Here the search runs over crystals, not settings: 11 point defects in crystals that contain yttrium, each calculated in turn with PET-OMat-S+D3(BJ) in UPET, until one has a substitution energy of 2.432 eV within 0.200 eV.

Earlier calculations give the change in volume per atom of each candidate:

```
candidate  crystal structure                      defect  change in volume (%)
YAlN2                   R-3m  Mg-doped, cell of 28 atoms                −2.294
LaY2Sc3O9                 Cm  Hf-doped, cell of 30 atoms                −1.670
YScInN3                 P3m1  Ga-doped, cell of 24 atoms                −1.900
YPtSb           half-Heusler  Pb-doped, cell of 24 atoms                 0.546
Y2O3                    C2/m  Ta-doped, cell of 45 atoms                −1.043
YAl2N3                 P-3m1  Pb-doped, cell of 24 atoms                 5.503
Y2Ge2O7                Fd-3m  Bi-doped, cell of 44 atoms                 3.452
LuYO3                   P3m1  Ti-doped, cell of 30 atoms                −1.397
YScAl2N4                P2/m  Si-doped, cell of 32 atoms                −0.941
Y2MgS4                spinel  Ti-doped, cell of 28 atoms                −2.803
YSc2InN4                Pmmm  Ge-doped, cell of 32 atoms                −1.722
```

For point defects in crystals that contain yttrium, earlier results suggest that the substitution energy is mostly higher when the change in volume per atom is larger. We let this guide the search.

1. The calculation for Ta-doped Y2O3, the first candidate, gives 4.682 eV.
2. Since the value is too high, the next candidate has a smaller change in volume per atom: Ti-doped Y2MgS4 with −2.803 %, giving 2.446 eV.

That matches 2.432 eV closely enough, and we have found our crystal.